## The minimum direct gap of BaHfAl2O6 (P4/mmm) as a function of pressure: locating a target value

The aim here is to find the pressure at which the minimum direct gap of BaHfAl2O6 (P4/mmm) comes to 2.63 eV, within 0.01 eV. Each step is a PBE calculation run in Quantum ESPRESSO 7.5. Structural relaxation was carried out earlier with PBEsol and not repeated for these calculations. Since calculations could be done at 0, 5, 10 and 20 GPa only, the question must be answered among these values.

The search opens with a run at 0 GPa, which gives 2.60 eV.

The first run used a setting at the end of the available range, and its result was too low. Only settings on one side therefore remain, and the next to try is 5 GPa, which gives 2.63 eV.

This is within the tolerance, so the search ends here.